Calculations with UPET at the PET-MAD-S 1.6 level were carried out candidate by candidate to find which of 15 crystals of space group P3m1 that contain aluminium has an elastic constant C13 of 65.2 GPa within 3.0 GPa.

Earlier calculations provide the formation energy for every candidate, as summarized below.

```
candidate   formation energy (eV/atom)
YAl4InN6                        -1.241
HfTaAl2                         -0.053
YAlIn2N4                        -0.782
Al5In2BN8                       -0.980
Al3Ga3AsP5                      -0.596
TiTaAl2                         -0.099
Al3AsN2                         -0.903
Al4In2PN5                       -0.841
Al2CuPt                         -0.285
Al2BAs3                         -0.244
Ti2AlRu                         -0.241
Al2GaP3                         -0.666
AlBAsN                          -0.397
Al5GeSn2                         0.206
Al2InPN2                        -0.586
```

In earlier results for crystals of space group P3m1 that contain aluminium, crystals with a higher formation energy mostly had a lower elastic constant C13, which guides the selection here.

1. Calculated first, Al5GeSn2 has an elastic constant C13 of 41.0 GPa.
2. As the result is too low, TiTaAl2 was taken next because of its lower formation energy, -0.099 eV/atom, and it gives 63.1 GPa.

Since this lies within the tolerance, this crystal is the one that was looked for, and two runs were needed in all.